This search goes through 9 crystals that contain aluminium looking for a Grüneisen parameter of 1.94, within 0.06. We run PBEsol in VASP on one candidate at a time. The table below collects the bulk modulus of each candidate, taken from earlier calculations.

```
candidate   structure  bulk modulus (GPa)
AlGa2Sb3         P3m1               52.53
AlIn3As4        I-42m               59.71
AlBP2           P-4m2              115.62
ScAlIr2        P4/mmm              212.27
Al2Cu       CdI2 type              104.82
Sc3AlO          Pm-3m              110.51
Al2CdSe4          I-4               36.63
Al2Cu3RhO6       C2/m              181.99
Al4Sb3As        P-43m               57.63
```

Among crystals that contain aluminium, a higher bulk modulus has mostly gone with a larger Grüneisen parameter in earlier results, so that is our guide here.

1. We began with Sc3AlO, whose Grüneisen parameter comes out at 1.49.
2. The value is too low, so we went for Al2Cu3RhO6, which has a higher bulk modulus of 181.99 GPa. It gives 0.99.
3. The result for Al2Cu3RhO6 moved away from the target, against the rule of thumb, so the bulk modulus is not all that matters. We carry on with the search. Since we fell short, the next candidate is ScAlIr2, whose bulk modulus is higher at 212.27 GPa. It comes out at 1.96.

This meets the target: ScAlIr2 comes out at 1.96, after three runs.